Density of crystals that contain zirconium: search for a target value

Target: a density of 5.79 g/cm³, within 0.20 g/cm³. Candidates: 11 crystals that contain zirconium. Method: PET-MAD-S 1.6 in UPET, one candidate per run.

Known values of the mean atomic mass for all candidates are given in the following table.

| candidate | mean atomic mass (u) |
|---|---|
| Zr3Ge3N8 (R3) | 43.12 |
| ZrHf2NbN4 (P-6m2) | 74.64 |
| Zr2VN3 (P-6m2) | 45.90 |
| ZrHgH6 (R-3m) | 37.23 |
| ZrZnN2 (P3m1) | 46.15 |
| ZrN (rock salt) | 52.62 |
| Zr2GaBi (Amm2) | 115.29 |
| ZrTa2C3 (C2/c) | 81.53 |
| ZrSi3C4 (P3m1) | 27.94 |
| Zr3Al (Cu3Au type) | 75.16 |
| ZrHfS4 (Imma) | 66.33 |

The selection uses a trend from earlier results for crystals that contain zirconium: where the mean atomic mass is higher, the density is mostly higher.

The first candidate is ZrHf2NbN4. Its density comes out as 10.86 g/cm³. Too high. Moving to a lower mean atomic mass, the next run is ZrSi3C4 (mean atomic mass 27.94 u), with a result of 3.93 g/cm³. Fitting a straight line to the last two points, the target corresponds to a mean atomic mass near 40.47 u. Zr3Ge3N8, at 43.12 u, is the nearest candidate left and yields 5.69 g/cm³. The result matches the target, which identifies this crystal as the one sought and ends the search.